The question is at which biaxial strain in the (0001) plane the density of KSn4P3O12 (R3c) comes to 3.62 g/cm³, within 0.01 g/cm³. It is settled by PBE calculations run in VASP. Possible settings: -2.4, -1.2, 0 and +1.2 % only.

Starting at -1.2 %: 3.64 g/cm³.

Next run: 0 %, chosen because the value is too high and stretching a crystal usually lowers its density. It gives 3.58 g/cm³. No available setting gives 3.62 g/cm³ within the tolerance. Between the neighbours -1.2 % and 0 % it would be reached at about -0.8 %, judging by a straight line through their results. Closest run: -1.2 %, 3.64 g/cm³.